Which biaxial strain in the (001) plane gives La2AlRuO6 (I4/m) a density of 7.254 g/cm³, within 0.010 g/cm³? Runs with PBEsol in VASP settle it. Only -0.75, 0, +0.75 and +1.5 % are available as settings for the runs.

The first run, at +0.75 %, gives 7.219 g/cm³. So far the result is too low, and stretching a crystal usually lowers its density. The search therefore moves to 0 % and obtains 7.286 g/cm³. No setting reaches the target 7.254 g/cm³ within the tolerance. The target lies between the results for the neighbouring settings 0 % and +0.75 %, and the closer one is 0 % with 7.286 g/cm³. Linear interpolation puts the target at about +0.36 %.